Problem: which of 10 crystals of three elements has a volume per atom of 16.5 Å³, within 0.5 Å³? The volume per atom is calculated with PBEsol in VASP 6.6.1, one candidate at a time. The mean atomic mass of each candidate is already known:

| candidate | mean atomic mass (u) |
|---|---|
| TaVP2 (P4/mmm) | 73.46 |
| NiSiC (half-Heusler) | 32.93 |
| Ga7Sb4P3 (R3m) | 76.29 |
| HgPb2S3 (P3m1) | 118.53 |
| TiTaMo2 (P4/mmm) | 105.18 |
| Lu2MgS4 (I-42d) | 71.78 |
| Li4VO4 (I-4) | 15.86 |
| ScHfGa4 (Pmma) | 83.72 |
| CaWO4 (I4_1/a) | 47.99 |
| LuTaO4 (P-42_1m) | 69.99 |

For crystals of three elements, earlier results suggest that a higher mean atomic mass mostly comes with a larger volume per atom. The candidates are picked with this in mind.

The search begins with TaVP2, which gives 14.9 Å³. The result lies below the target, so ScHfGa4, whose mean atomic mass is higher at 83.72 u, is tried. It gives 16.8 Å³. Since this result meets the target within the tolerance, this crystal is the answer.